A search of crystals that contain cobalt for a specified maximum atomic spin moment

We sought, among 13 crystals that contain cobalt, a crystal with a maximum atomic spin moment of 1.832 μB to within 0.080 μB. Candidates were calculated one after another with vdW-DF-cx using SIESTA 5.4.2. The crystal structures had previously been relaxed with PBE.

The following table gives the density of states near the Fermi level of the candidates, taken from earlier calculations.

```
candidate  structure  DOS within 0.2 eV of the Fermi level (states/eV per atom)
Co3Cu2          Immm                                                       1.06
Al5CoNi4        P4/m                                                       0.51
Co2NiRu3       P-3m1                                                       1.40
CoNiCuSn      P2_1/m                                                       1.01
Al4Co2WMo       Pmm2                                                       0.83
CoCu        I4_1/amd                                                       0.99
Fe3Co2Ni       P-3m1                                                       1.25
TiAlCoIr        P4mm                                                       0.84
CoNiPt          P2/m                                                       1.19
CoPd            C2/m                                                       1.22
TiAlCoAg        P4mm                                                       0.89
FeCoB2          Amm2                                                       0.65
AlCoCu2         Cmmm                                                       0.68
```

For crystals that contain cobalt, earlier results indicate that the maximum atomic spin moment is mostly larger where the density of states near the Fermi level is higher. The search made use of this relation. The calculation for AlCoCu2, taken first, gives 1.369 μB. Since the result is too low, TiAlCoIr, whose density of states near the Fermi level is higher at 0.84 states/eV per atom, was calculated next, giving 0.360 μB. The value for TiAlCoIr departs further from the target, against the expected trend, so the density of states near the Fermi level evidently does not determine the outcome alone. As the result falls short of the target, we turned to a crystal with a higher density of states near the Fermi level, namely Fe3Co2Ni (1.25 states/eV per atom), which yields 2.791 μB. A straight line through the two most recent results meets the target at a density of states near the Fermi level near 1.09 states/eV per atom. The nearest remaining candidate, Co3Cu2 with 1.06 states/eV per atom, gives 1.593 μB. Linear estimation from the two most recent results points to a density of states near the Fermi level of about 1.10 states/eV per atom. Among the remaining crystals, CoNiPt, with 1.19 states/eV per atom, is closest and gave 1.823 μB. The result lies within the tolerance, and this crystal is therefore the one sought.